Adjustment of the mean nearest-neighbour distance of ZrMo2 (cubic Laves) by pressure

The aim is to determine the pressure for which ZrMo2 (cubic Laves) attains a mean nearest-neighbour distance of 2.779 Å, within a tolerance of 0.002 Å. The calculations are carried out in VASP with LDA. Calculations are available only at the following settings: 0, 2.5, 5 and 10 GPa.

A first calculation at 2.5 GPa returns 2.790 Å. So far the result is too high. It is known that pressure usually brings the atoms closer together. The search therefore moves to 5 GPa, which yields 2.780 Å. This value meets the target of 2.779 Å within the tolerance, which concludes the search.